The aim of this numerical experiment is to find, among 11 crystals of space group P2_1, one whose minimum optical phonon frequency is 64.97 cm⁻¹ within 5.00 cm⁻¹. The minimum optical phonon frequency is calculated with PET-OMat-S in UPET, one candidate at a time.

The table below gives, for each candidate, the bulk modulus obtained in earlier calculations.

| candidate | bulk modulus (GPa) |
|---|---|
| Ni2Sb2PCl | 80 |
| PdMoSi2 | 165 |
| HfVO4 | 198 |
| WTeO6 | 123 |
| Pd2Sb2PI | 78 |
| MnPtSiGe | 125 |
| LiAgSe | 35 |
| CoPdSi2 | 182 |
| CoRuSi2 | 203 |
| VCrSi2 | 175 |
| PdIrGe2 | 150 |

Since earlier results for crystals of space group P2_1 show a higher minimum optical phonon frequency mostly accompanying a higher bulk modulus, this relation serves as a guide in the search. The search starts with CoRuSi2, whose minimum optical phonon frequency is calculated to be 139.84 cm⁻¹. Since the result lies above the target, we turn to a crystal with a lower bulk modulus, namely WTeO6 at 123 GPa. It gives 19.61 cm⁻¹. By a straight line through the last two results, the target lies near a bulk modulus of 153 GPa. PdIrGe2 comes closest among the rest (150 GPa) and gives 65.20 cm⁻¹. This lies within the tolerance around the target of 64.97 cm⁻¹, so this crystal is the one sought, found after three runs.